In2S (antifluorite): volume per atom needed for a given pressure

Goal: find the volume per atom at which the pressure of In2S (antifluorite) reaches 24.8 GPa, within 1.0 GPa. Calculated with PBE in VASP 6.6.1. The available settings are 20.24, 26.602, 31.034 and 32.373 Å³. Nothing in between can be run.

Run 1, at 32.373 Å³, gives -1.0 GPa. 26.602 Å³ is next, because a smaller volume means a higher pressure and the value so far is too low. It gives 5.8 GPa. Good direction. Not enough. Tried 20.24 Å³: 24.7 GPa. This is within the tolerance of the target. The search ends.